Finding the share of Cs replaced by Rb at which CsI (CsCl type) reaches a target band gap

For CsI (CsCl type), we look for the share of Cs replaced by Rb that brings the band gap to 3.53 eV, allowing a deviation of 0.02 eV, and we do so by running PBEsol calculations in VASP. In answering this, we are restricted to the settings at which a run can be made, namely 0, 33.3, 66.7 and 100 %.

Our first run is made at 33.3 % and returns 3.65 eV. This is too high, and a single run does not tell us which way to move, so we make a second run at 100 %. It gives 3.41 eV.

A linear estimate from the last two runs places the target near 67 %. The nearest setting we can use is 66.7 %, and there the calculation gives 3.52 eV. That falls within the tolerance, so no further runs are needed, and the search is complete after three runs.